Selecting from films that contain aluminium by electron affinity

The electron affinity is to be 4.62 eV, within 0.04 eV, for one of 10 films that contain aluminium. Candidates are calculated singly with HSE06@PBE, using GPAW 26.7.0. The crystal structures had previously been relaxed with r2SCAN. For reference, earlier calculations provide the band gap of every candidate:

```
candidate         crystal structure    film  band gap (eV)
AlGa4As5(11-20)                 R3m   8.1 Å           1.65
Al2O3(100)                     C2/m   5.7 Å           6.17
AlGa2As3(100)                  Imm2   4.0 Å           2.45
AlGa4As4P(100)                 Imm2   6.0 Å           0.92
Al2BAsP2(100)                 I-4m2   3.6 Å           2.51
Al2B3As5(100)                    C2   4.1 Å           0.73
Al2GaAsP2(11-20)               P3m1   3.9 Å           2.84
Al2GaAs2P(010)                 Imm2  11.9 Å           1.78
Ga3AlAs4(11-20)                P3m1   4.0 Å           2.55
AlSb(11-20)                wurtzite   4.4 Å           2.14
```

For films that contain aluminium, earlier results show the electron affinity is mostly smaller where the band gap is larger. That points the way. First, Ga3AlAs4(11-20): 3.43 eV. The result is too low, so a crystal with a smaller band gap comes next: AlGa4As4P(100), with a band gap of 0.92 eV. It gives 4.64 eV. The result agrees with the target of 4.62 eV within the tolerance, so this is the crystal sought.